The task in this exercise is to find the share of B replaced by C that brings the lattice parameter c of CrWB8 (C2/m) to 7.4197 Å, to within 0.0020 Å, using PBE as implemented in GPAW. Calculations are available only at the following settings: 0, 4.17, 6.25 and 12.5 %.

A first calculation at 0 % returns 7.4442 Å. Our first choice was an extreme setting, and it produced a value that is too high. Only one side of the range is left to search. Running 6.25 % gives 7.4196 Å. Since this result is within the tolerance of the target, no further run is needed.